We seek the pressure that brings the lattice parameter a of YNbO4 (P-4m2) to 3.5308 Å. The tolerance is 0.0010 Å. Calculations use LDA in VASP. Calculations are available only at 0, 1.5, 3 and 6 GPa.

The first run, at 3 GPa, gives 3.5176 Å. The value so far is too low. Since pressure usually shortens the lattice parameters, the next run uses 1.5 GPa. It gives 3.5243 Å.

The last two runs suggest, by a straight line, about 0.0 GPa. The closest setting we can use is 0 GPa. It yields 3.5311 Å. The target is reached within the tolerance. In total, three runs were made.

The table below lists all runs in the order in which they were made.

| pressure (GPa) | a (Å) |
|---|---|
| 3 | 3.5176 |
| 1.5 | 3.5243 |
| 0 | 3.5311 |